The shear strain between [001] and [110] giving SrCd (CsCl type) a mean nearest-neighbour distance of 3.4105 Å (within 0.0030 Å) is sought. Each run uses PBEsol in VASP 6.6.1. Runs are available only at 0, +1.12, +2.25 and +3.38 %.

Initial setting 0 %, result 3.4454 Å.

Result of the first run is above the target. That run already sat at the limit of the range, so the search can only move one way. +2.25 % gives 3.4089 Å. This is within the tolerance around the target of 3.4105 Å, so the search ends here after two runs.